Search among crystals that contain tin for a given volume per atom

Target: volume per atom of 14.74 Å³, within 0.70 Å³, among 13 crystals that contain tin. Method rev-vdW-DF2, program CP2K, one candidate per run.

Candidates and their mean atomic masses, known in advance:

```
candidate,structure,mean atomic mass (u)
CuRh2Sn,Heusler,97.02
KSnSb,P6_3mc,93.19
Sn4Te2SeS,P2/m,105.13
ReSnTe2Se2,Pm,119.68
WSnTe4,Pmn2_1,135.49
GeSn5C4,R3m,71.42
Si3Ge2Sn,Cm,58.04
TaSnS4,P2/m,71.32
HgSnTeSe,P-6m2,131.47
LaSn3,Cu3Au type,123.76
Zr4Hf3SnS16,C2/m,63.83
ScAuSn,half-Heusler,120.21
ZnSnN2,R3m,53.03
```

Among crystals that contain tin, earlier results indicate that a higher mean atomic mass mostly goes with a larger volume per atom. The choice of candidates was guided by this.

HgSnTeSe is calculated first: 33.17 Å³. Above target, hence a candidate with a lower mean atomic mass: ZnSnN2 (mean atomic mass 53.03 u) gives 14.22 Å³. The result for ZnSnN2, 14.22 Å³, is within tolerance. Two runs were needed.